We determine, through calculations with PET-OMAD-S in UPET 0.3.1, the share of P replaced by C at which the bulk modulus of MoP (WC type) equals 232.27 GPa within 7.00 GPa. Only the settings 0, 33.3, 66.7 and 100 % were available for the calculations, and any answer must be drawn from them.

Starting at 66.7 %, the calculation returns 291.84 GPa. Since the value is too high and one point gives no direction, we try 33.3 % next, which yields 254.81 GPa. Following a linear estimate of about 13 % from the last two runs, we take the closest available setting, 0 %, which gives 218.02 GPa. Although the results for the adjacent settings 0 % and 33.3 % enclose the target of 232.27 GPa, both lie outside the tolerance, so the search found no suitable setting. The closest is 0 %, with 218.02 GPa, and a straight-line estimate puts the crossing at about 13 %.